### Which of the point defects in crystals that contain scandium has the wanted defect formation energy

This record follows a search through 11 point defects in crystals that contain scandium for a defect formation energy of 2.316 eV, within 0.200 eV. Each candidate is calculated in turn with PET-OMat-S, using UPET 0.3.1.

Earlier calculations provide the outward shift of the neighbours for all candidates. They are collected here.

| candidate | crystal structure | defect | mean outward shift of neighbours (Å) |
|---|---|---|---|
| Sc3AlIn2N6 | P3m1 | N vacancy (site 4 of 6), cell of 35 atoms | 0.14 |
| ScZrGa2Ge2 | Amm2 | Sc vacancy, cell of 35 atoms | -0.09 |
| ScAl2InN4 | P2/m | In-on-Al antisite (site 1 of 2), cell of 32 atoms | 0.13 |
| YScInN3 | Imm2 | Sc-on-Y antisite, cell of 30 atoms | -0.07 |
| ScGaO3 | R32 | Sc vacancy, cell of 39 atoms | 0.23 |
| Sc5PN4 | R-3m | Sc vacancy (site 3 of 3), cell of 29 atoms | 0.16 |
| ScNbSi2O8 | I-4m2 | Nb-on-Si antisite (site 1 of 2), cell of 36 atoms | 0.18 |
| YScO3 | R3c | Y-on-Sc antisite, cell of 30 atoms | 0.10 |
| MgSc | R-3m | Mg vacancy, cell of 31 atoms | -0.02 |
| Sc3GaC | Pm-3m | Sc-on-Ga antisite, cell of 35 atoms | 0.09 |
| ScNbO4 | P2/c | Sc-on-Nb antisite, cell of 24 atoms | 0.08 |

We rely on a trend seen in earlier results for point defects in crystals that contain scandium. Those with a larger outward shift of the neighbours mostly have a higher defect formation energy. The first candidate is the In-on-Al antisite in ScAl2InN4, whose defect formation energy comes out at 3.560 eV. Since the result exceeds the target, the next choice is the Sc-on-Ga antisite in Sc3GaC, whose outward shift of the neighbours of 0.09 Å is smaller. It yields 3.271 eV. Drawing a straight line through the last two results, we expect the target near an outward shift of the neighbours of -0.04 Å. The Mg vacancy in MgSc, with -0.02 Å, is the nearest remaining candidate and gives 1.391 eV. Too low. Moving to a larger outward shift of the neighbours, the search takes the Sc-on-Nb antisite in ScNbO4, at 0.08 Å, which returns 2.823 eV. No candidate was found. Going by the results collected and the rule used to choose candidates, a crystal that meets the target would have an outward shift of the neighbours between -0.02 Å and 0.08 Å. None of the candidates still untried falls there. The best result, 2.823 eV, belongs to the Sc-on-Nb antisite in ScNbO4.